# Share of N replaced by P needed for a given mean nearest-neighbour distance in BN (P6_3/mmc)

We search for the share of N replaced by P that brings the mean nearest-neighbour distance of BN (P6_3/mmc) to 1.55 Å. The tolerance is 0.02 Å. All runs use rVV10 in the unnamed plane-wave code. Calculations can be done for 0, 33.3, 66.7, 83.3 and 100 % and for no other setting.

We start at 0 %. The result is 1.45 Å. The first run at an extreme setting gave a value that was too low. This leaves settings on one side only. We therefore try 33.3 %. The result is 1.54 Å. The tolerance is met, so the search ends. It took two runs in total.